I sought the share of Ce replaced by La at which the density of states near the Fermi level of Ce (fcc) comes to 2.75 states/eV per atom with a tolerance of 0.01 states/eV per atom, running PBEsol calculations in the unnamed plane-wave code at several settings. Calculations are available only at the following settings: 0, 12.5, 75 and 100 %.

I started the search at 75 %, where the value comes out as 2.70 states/eV per atom. The result falls short of the target. To learn which way to proceed, I ran a second calculation at 100 %, with the result 1.61 states/eV per atom.

I reversed course and ran at 12.5 %, on the other side, because the previous step had gone the wrong way. The result there is 2.73 states/eV per atom. I continued in the same direction, to 0 %, since the previous step had not gone far enough. The result there is 2.75 states/eV per atom. This lies within the tolerance of the target, so I end the search here, after four runs.